My aim was to find the strain along [0001] under uniaxial stress for which the uniaxial stress of GaN (wurtzite) comes to −7.2 GPa with an accuracy of 0.7 GPa. I did this with PBEsol in VASP. I could only run the calculations at -2, -1, +1 and +2 %.

I began with a run at +1 %, which gave 3.5 GPa. Because more stretching needs more tensile stress, and my value was too high, I tried −1 % next and obtained −3.5 GPa. From a linear estimate based on the last two runs, the target should be at about −2.1 %. I ran the closest available setting, −2 %, and got −7.0 GPa. The result is within the tolerance, which ended the search after three runs.

All of the runs from this section are summarised below in the order they were made.

```
strain (%)  uniaxial stress (GPa)
1                             3.5
−1                           −3.5
−2                           −7.0
```